Which pressure gives AlAs (zinc blende) a volume per atom of 22.62 Å³, to within 0.03 Å³? This is determined by calculations with PBEsol in VASP. The choice of setting is restricted to 0, 0.5, 1, 1.5 and 2 GPa.

A first calculation at 0 GPa yields 22.92 Å³. The search moves to 0.5 GPa, because the value is too high and pressure lowers the volume per atom. At 0.5 GPa the result is 22.77 Å³.

A linear estimate from the last two runs puts the target near 1.00 GPa. The next run is at 1 GPa, the closest setting available, and gives 22.62 Å³. That meets the target of 22.62 Å³. Search complete.

For reference, the runs described so far, in the order they were made:

```
pressure (GPa)  volume per atom (Å³)
0                              22.92
0.5                            22.77
1                              22.62
```